For CuSbBr4 (P2/m), the pressure is varied until the lattice parameter c reaches 6.59 Å within 0.01 Å, with each run calculated by LDA in VASP. The choice is limited to 0, 1, 2 and 4 GPa, because runs were possible only at these settings.

Starting at 4 GPa gives a value of 6.50 Å. Up to this point the value was too low. It is known that pressure usually shortens the lattice parameters, so the search moved to 2 GPa and obtained 6.54 Å. The last two runs give a linear estimate of about −0.5 GPa. The nearest setting to this is 0 GPa, where the result is 6.60 Å. The difference from the target is within the tolerance, and the search was complete after three runs.